Goal: find the thickness of a film with (11-20) faces at which the minimum direct gap of AlGaPN (P3m1) reaches 1.666 eV, within 0.050 eV. Calculations with r2SCAN in VASP are used to answer this. Available settings for the runs: 3.5, 5.2, 7 and 8.7 Å, and no others.

Run 1, at 7 Å, comes out at 1.575 eV. This falls short of the target, but a single result does not fix the direction, so the second calculation is placed at 3.5 Å. It comes out at 2.828 eV.

Bracketed by 3.5 Å and 7 Å. Next is 5.2 Å, which sits between them, with 1.694 eV. The result at 5.2 Å, 1.694 eV, lies within the tolerance, so the search stops here after three runs.